### Which of the crystals that contain tantalum has the wanted minimum direct gap

Among 13 crystals that contain tantalum, we looked for one with a minimum direct gap of 4.3 eV, within 0.1 eV. The minimum direct gap was calculated with mBJ in VASP, candidate by candidate. We did not relax the structures here. That had been done earlier with r2SCAN.

We already had the mean atomic mass of all candidates. Here it is.

```
candidate           mean atomic mass (u)
Lu3Y3Ta2O14 (C2)                   62.61
TaAgN2 (R-3m)                      79.21
LuTaO4 (P-4m2)                     69.99
K3TaO8 (I-42m)                     35.52
TaPb2BiO6 (C2/m)                   90.03
YTaO4 (P2/c)                       55.64
SrCaTaGaO6 (I-4)                   47.44
Y2TaNbO8 (C2)                      48.30
Sr2TaAlO6 (P4/mmm)                 47.92
ScTaO4 (Cmc2_1)                    48.32
Sr2TaInO6 (Fm-3m)                  56.70
LaTaPb2O6 (C2/m)                   83.03
TaAlPb2O6 (Pmm2)                   71.83
```

Among crystals that contain tantalum, a higher mean atomic mass had mostly gone with a smaller minimum direct gap in earlier results. We used this to choose.

We started with TaAlPb2O6. It gave 2.4 eV. Below the target. A crystal with a lower mean atomic mass was needed. We took ScTaO4 (48.32 u), which gave 4.8 eV. We drew a straight line through the last two results. It reached the target at a mean atomic mass of about 53.22 u. The closest remaining candidate was YTaO4 (55.64 u). It gave 5.6 eV. The result for YTaO4 moved away from the target. This went against the rule of thumb. So mean atomic mass was not all that counted. The search went on. A higher mean atomic mass is sought in the next candidate because the last result lies above the target. This leads to LuTaO4, with 69.99 u, which gives 4.3 eV. This was the crystal we were looking for. The search stopped.